Calculations with PBE in VASP are used to determine the biaxial strain in the (100) plane at which the static permittivity of Na4BrCl3 (I4/mmm) comes to 7.68, within a tolerance of 0.04. A run is possible at each of -0.75, 0, +0.75 and +1.5 %, and these are the only settings we can use.

We begin at 0 %, where the calculation yields 6.97.

The value so far lies below the target. Since one run cannot show the direction to go, we try +1.5 % next and obtain 7.65.

With this result inside the tolerance, the search stops, having taken two runs in total.